### Selection from crystals that contain titanium by formation energy

One candidate at a time, the formation energy of 15 crystals that contain titanium is calculated with MACE-MPA-0 in MACE until one comes to -1.5589 eV/atom, within 0.1000 eV/atom. From earlier calculations, the mean nearest-neighbour distance values are as follows.

```
candidate    structure  mean nearest-neighbour distance (Å)
ZrTiO2            P321                               2.1355
TiTaNbC3          Imm2                               2.2000
Ba2TiTaO6       P4/mmm                               2.1858
Ti4CuPd         P4/mmm                               2.6094
MgTi2O5           Pmmn                               1.8716
Ti8Si5Ge3           Cm                               2.5351
Hf3TiC3N           R3m                               2.2515
TiAl4Co           Amm2                               2.5693
HfTiNb2N4         Pmm2                               2.1880
Ti4GaSn          P-3m1                               2.7070
TiTa3Zn2Si2       Fmm2                               2.7392
Hf2TiVN4          P2/m                               2.1749
Ti2Bi2O7         Fd-3m                               2.0620
TiSiN2O             Cc                               1.7193
Hf2TiGeO8           P2                               1.9453
```

The choice follows a trend seen in earlier results for crystals that contain titanium: where the mean nearest-neighbour distance is larger, the formation energy is mostly higher.

Starting with TiTaNbC3 gives a formation energy of -0.7385 eV/atom. To bring the value down, Hf2TiGeO8 is taken next, with a smaller mean nearest-neighbour distance of 1.9453 Å. It gives -3.0721 eV/atom. A linear estimate from the last two results gives a mean nearest-neighbour distance of about 2.1105 Å. The closest remaining candidate is ZrTiO2 (2.1355 Å), which yields -2.4628 eV/atom. Since the value is below the target, a candidate with a larger mean nearest-neighbour distance follows: HfTiNb2N4, at 2.1880 Å. Result: -1.4108 eV/atom. Too high. The next choice is Hf2TiVN4, whose mean nearest-neighbour distance is smaller at 2.1749 Å. It yields -1.5876 eV/atom. The target value -1.5589 eV/atom is met by this crystal, and the search stops.